A target volume per atom among crystals of four elements

The task: find, among 10 crystals of four elements, a crystal whose volume per atom is 28.3 Å³ within 0.7 Å³. We run SevenNet-l3i5+D3(BJ) in SevenNet, one candidate at a time.

Here is the mean atomic mass of every candidate, which we know beforehand.

| candidate | structure | mean atomic mass (u) |
|---|---|---|
| TiPtSe2S2 | Pm | 77.5 |
| ZrHfI4Cl4 | P2 | 91.9 |
| Ba3CaZr4O12 | P-42m | 50.4 |
| Sr2ScNbO6 | I4/mmm | 40.9 |
| Ga6In2Te3Se5 | P3m1 | 89.1 |
| NaLaZr2O6 | I-42m | 44.0 |
| BiSbTe2Se | Pm | 133.0 |
| GaSbTeSe2 | R3m | 95.4 |
| AuAsP2O7 | C2 | 40.5 |
| CsNaI2O8 | R-3m | 44.8 |

For crystals of four elements, earlier results point to a pattern: when the mean atomic mass is higher, the volume per atom is mostly larger as well. We choose candidates with that in mind.

The first calculation, for ZrHfI4Cl4, gives a volume per atom of 34.1 Å³.

That is too high, so the next pick has a lower mean atomic mass: Ba3CaZr4O12, at 50.4 u. It gives 14.7 Å³.

Drawing a line through the last two points, the target sits near a mean atomic mass of 79.5 u. TiPtSe2S2 comes closest with 77.5 u and gives 19.3 Å³.

That is too low, so the next pick has a higher mean atomic mass: Ga6In2Te3Se5, at 89.1 u. It gives 28.1 Å³.

This is the crystal we were after, found after four runs.